Using Quantum ESPRESSO 7.5 and PBEsol, a series of runs was performed on MnCo (P4/mmm) to locate the biaxial strain in the (110) plane at which its volume per atom equals 9.797 Å³ within 0.020 Å³. The setting may take the values -3, -2, -1 and 0 % and no others.

The search begins at 0 %, where the result is 10.103 Å³. The result up to this point is too high. Given that stretching a crystal usually gives it more volume, the setting -2 % is taken next, and it gives 9.894 Å³. A straight line through the last two runs reaches the target at about -2.9 %. The nearest available setting, -3 %, gives 9.790 Å³. The run at -3 %, giving 9.790 Å³, lies within the tolerance, which ends the search after three runs.

The runs described above are listed below in the order in which they were carried out.

| strain (%) | volume per atom (Å³) |
|---|---|
| 0 | 10.103 |
| -2 | 9.894 |
| -3 | 9.790 |